Which pressure gives CuBr (Pa-3) the volume per atom we want?

At which pressure does the volume per atom of CuBr (Pa-3) reach 18.14 Å³, to within 0.08 Å³? Calculations with PBEsol in VASP 6.6.1 can answer that. The search is confined to 0, 2, 4 and 6 GPa, as these are the only settings at which runs can be made.

A first calculation is made at 2 GPa. It returns 18.88 Å³. It is well established that pressure lowers the volume per atom. Given that the current value is too high, 4 GPa is the natural next choice, and it yields 18.40 Å³.

Going by a straight line through the last two runs, the target should be near 5.1 GPa. The nearest setting, 6 GPa, produces 17.98 Å³. The search ends without a match. The settings 4 GPa and 6 GPa are neighbours, and the target of 18.14 Å³ lies between their results, yet neither comes within the tolerance. The closer of the two is 6 GPa, with 17.98 Å³, and a straight line between the two results reaches the target at about 5.2 GPa.

Here are all of those runs side by side, in the order in which they were carried out.

| pressure (GPa) | volume per atom (Å³) |
|---|---|
| 2 | 18.88 |
| 4 | 18.40 |
| 6 | 17.98 |